For Bi2O3 (Pccn) I look for the biaxial strain in the (100) plane that brings the in-plane stress to -0.913 GPa within 0.090 GPa. The runs are PBEsol calculations done in VASP. The available settings are limited to -1, -0.5, +0.5 and +1 %. No other settings can be run.

The first run, at +0.5 %, gives 0.453 GPa. The value so far is too high. Since more stretching needs more tensile stress, I move to -0.5 %, which gives -0.484 GPa.

From the last two runs, a straight line points to about -0.96 %. At -1 %, the nearest available setting, the result is -0.968 GPa. This meets the target of -0.913 GPa within the tolerance, so no further run is needed.